The aim is to find the strain along [110] under uniaxial stress at which SiC (zinc blende) has a minimum direct gap of 4.397 eV, to within 0.010 eV. Runs are made with PBE+D3(BJ) in VASP. The available settings are -2.4, -1.6, -0.8 and 0 %. Runs at other values are not possible.

At -0.8 % the result is 4.476 eV. The value is above the target. With a single point the direction is not yet known, so we try -2.4 % next and get 4.301 eV. The linear estimate from the last two runs is about -1.52 %. The nearest setting that can be used is -1.6 %. It gives 4.393 eV. That is within tolerance: -1.6 % gives 4.393 eV, after three runs in all.

Below is the full list of runs, in the same order as they were made.

| strain (%) | minimum direct gap (eV) |
|---|---|
| -0.8 | 4.476 |
| -2.4 | 4.301 |
| -1.6 | 4.393 |